## Target volume per atom of InAuCl4 (C2/m) and the corresponding pressure

A volume per atom of 23.259 Å³, within 0.100 Å³, was sought for InAuCl4 (C2/m) by varying the pressure. All runs were performed with PBE+D3(BJ) in SIESTA. No settings other than 0, 0.5, 1 and 2 GPa can be used in the calculations.

A first run was made at 0 GPa and gave 24.330 Å³.

The result up to this point was too high. This, together with the fact that pressure lowers the volume per atom, led to 1 GPa being calculated next, and 23.534 Å³ was obtained.

The change was in the correct direction but insufficient. A run at 2 GPa, further along, gave 22.923 Å³.

Between 1 GPa and 2 GPa, two neighbouring settings, the target of 23.259 Å³ is passed, but neither result lies within the tolerance. The nearer one belongs to 1 GPa and amounts to 23.534 Å³. On a straight line between the two, the target would be reached at about 1.45 GPa.